Strain along [100] under uniaxial stress as a control on the mean nearest-neighbour distance of Ag2PdSn (Pm)

The aim is to find the strain along [100] under uniaxial stress at which Ag2PdSn (Pm) attains a mean nearest-neighbour distance of 2.832 Å, to within 0.001 Å. Calculations with PBE in VASP 6.6.1 provide the answer. Runs are available at -0.8, 0, +0.8 and +1.6 % and at no other settings.

The search starts at −0.8 %, where the result is 2.860 Å. With the first run at the edge of the range and its value too high, every remaining candidate lies on one side. The search turns to 0 % and obtains 2.853 Å. Still short of the target after a step in the right direction, the search proceeds to +1.6 % and finds 2.832 Å. With this result inside the tolerance, the search concludes.